Films that contain tungsten selected by their surface energy

We ask which of 11 films that contain tungsten has a surface energy of 2.78 J/m², within 0.03 J/m². The surface energy is calculated with EAM in LAMMPS, one candidate at a time.

Earlier calculations provide the mean nearest-neighbour distance for all of the candidates, summarised in the table that follows.

```json
[
  {"candidate": "Ta2W2Mo3(110)", "crystal structure": "C2/m", "film": "13.1 Å", "mean nearest-neighbour distance (Å)": 2.712},
  {"candidate": "Ta2W3(010)", "crystal structure": "Fmmm", "film": "4.6 Å", "mean nearest-neighbour distance (Å)": 2.723},
  {"candidate": "W2Mo(001)", "crystal structure": "Fmmm", "film": "20.0 Å", "mean nearest-neighbour distance (Å)": 2.728},
  {"candidate": "WMo(110)", "crystal structure": "Cmme", "film": "9.0 Å", "mean nearest-neighbour distance (Å)": 2.678},
  {"candidate": "TiTaW2(010)", "crystal structure": "Cmm2", "film": "6.9 Å", "mean nearest-neighbour distance (Å)": 2.760},
  {"candidate": "TaWMo2(010)", "crystal structure": "Cmm2", "film": "9.1 Å", "mean nearest-neighbour distance (Å)": 2.730},
  {"candidate": "WMo2(010)", "crystal structure": "Cmmm", "film": "6.7 Å", "mean nearest-neighbour distance (Å)": 2.708},
  {"candidate": "ReW4(0001)", "crystal structure": "R-3m", "film": "4.5 Å", "mean nearest-neighbour distance (Å)": 2.650},
  {"candidate": "W2Mo5(100)", "crystal structure": "C2/m", "film": "14.0 Å", "mean nearest-neighbour distance (Å)": 2.687},
  {"candidate": "CuPt2W(110)", "crystal structure": "P4/mmm", "film": "7.8 Å", "mean nearest-neighbour distance (Å)": 2.681},
  {"candidate": "Ta2WMo2(010)", "crystal structure": "Fmmm", "film": "6.9 Å", "mean nearest-neighbour distance (Å)": 2.742}
]
```

Earlier results give a useful pointer here: among films that contain tungsten, those with a larger mean nearest-neighbour distance tend, in most cases, to have a lower surface energy.

1. A first calculation on CuPt2W(110) yields 2.27 J/m².
2. Being below the target, this result leads us to ReW4(0001), which has a smaller mean nearest-neighbour distance of 2.650 Å. The calculation returns 3.06 J/m².
3. As the value is too high, the next candidate should have a larger mean nearest-neighbour distance. For WMo(110), with 2.678 Å, the calculation gives 2.77 J/m².

Since this result falls within the tolerance, this is the crystal that was sought, found after three runs.